**A search of point defects in crystals that contain arsenic for a chosen change in volume per atom**

This entry searches 11 point defects in crystals that contain arsenic for one whose change in volume per atom is 1.047 % to within 0.080 %. Candidates are calculated one after another with GFN1-xTB, using tblite 0.8.0.

Earlier calculations give the distance to the site's neighbours of each candidate, as listed in the table below.

```
candidate     crystal structure                      defect  mean distance to neighbours (Å)
Al3Ga5As8                  P3m1  Si-doped, cell of 48 atoms                            2.357
Al3AsP2                   I-4m2  Ge-doped, cell of 30 atoms                            2.564
Ga5BAs6                    Pmm2  Se-doped, cell of 24 atoms                            2.588
AlGa4As2P3                 Imm2                    12.5% Ge                            2.517
GaIn2As3                   P3m1                    16.7% Ge                            2.526
Ga2AsP                       C2   C-doped, cell of 36 atoms                            2.149
AlGaIn4As2P4               C222   S-doped, cell of 24 atoms                            2.605
Al3Ga3SbAs5                P3m1  Zn-doped, cell of 48 atoms                            2.548
Al3BAs2P2                  P3m1  Pb-doped, cell of 32 atoms                            2.589
Ga3InAs4                  P-43m  Pb-doped, cell of 32 atoms                            2.762
Ga8As7P                      Pm                    6.25% Sn                            2.666
```

Earlier results for point defects in crystals that contain arsenic show that those with a larger distance to the site's neighbours mostly have a larger change in volume per atom, and this guides the choice of candidates. The first candidate is Se-doped Ga5BAs6, with a calculated change in volume per atom of 0.758 %. Since the result lies below the target, the next candidate should have a larger distance to the site's neighbours. The crystal S-doped AlGaIn4As2P4, with 2.605 Å, gives 0.781 %. The value is too low, which points to a larger distance to the site's neighbours. The next choice, Ga8As7P with 6.25% Sn at 2.666 Å, yields 1.032 %. This meets the target of 1.047 % within the tolerance, so this crystal is the match, after three runs.